Which of 11 crystals of four elements has a band gap of 2.8 eV, within 0.1 eV? Band gap is calculated one candidate at a time with revPBE+D3(BJ) in Quantum ESPRESSO. Relaxation of the structures was done earlier, with r2SCAN.

Each candidate with its known mean atomic mass:

```json
[
  {"candidate": "NaSrInHg", "structure": "P4/nmm", "mean atomic mass (u)": 106.50},
  {"candidate": "Si4GeSn2C", "structure": "Cm", "mean atomic mass (u)": 54.30},
  {"candidate": "CaMgGe4O10", "structure": "P1", "mean atomic mass (u)": 32.18},
  {"candidate": "Al2GaInSb4", "structure": "P-42m", "mean atomic mass (u)": 90.69},
  {"candidate": "Zn3TeSeS", "structure": "P3m1", "mean atomic mass (u)": 72.46},
  {"candidate": "Hg3TeSeS", "structure": "P3m1", "mean atomic mass (u)": 140.07},
  {"candidate": "MgZnCd2O4", "structure": "Cmc2_1", "mean atomic mass (u)": 47.31},
  {"candidate": "Mg3Si2GeP6", "structure": "P31m", "mean atomic mass (u)": 32.30},
  {"candidate": "Cd10Te8SeS", "structure": "Pm", "mean atomic mass (u)": 112.80},
  {"candidate": "Mg3TeSeS", "structure": "P3m1", "mean atomic mass (u)": 51.92},
  {"candidate": "Si2GeSnO8", "structure": "P3", "mean atomic mass (u)": 31.29}
]
```

In earlier results for crystals of four elements, the band gap is mostly smaller when the mean atomic mass is higher. This is used to pick candidates.

Start with MgZnCd2O4. Its band gap is 0.7 eV. That is too low, so the next candidate has a lower mean atomic mass: Si2GeSnO8, with 31.29 u. It gives 3.6 eV. The last two results, joined by a straight line, reach the target at a mean atomic mass of approximately 35.71 u. The next candidate is therefore Mg3Si2GeP6 (32.30 u), giving 0.0 eV. The result is too low, so CaMgGe4O10 follows, its mean atomic mass lower at 32.18 u. Result 2.8 eV. Done: CaMgGe4O10 gives 2.8 eV, in four runs.